Here we search for the biaxial strain in the (0001) plane that gives Sc2AlInN4 (R-3m) a density of 5.60 g/cm³, within 0.02 g/cm³. Each run is a calculation with PET-OMat-S+D3(BJ) in UPET 0.3.1. We can only run the calculations at the following settings: -1.2, 0, +1.2 and +2.4 %. Values in between are not available.

The first run, at 0 %, gives 5.51 g/cm³. The current result is too low. We can use what we know, namely that stretching a crystal usually lowers its density, to pick -1.2 % as the next setting. It gives 5.61 g/cm³.

That is close enough to the target of 5.60 g/cm³, so the search stops here after two runs. For exactly 5.60 g/cm³, interpolation between the runs gives a setting of about -1.08 %.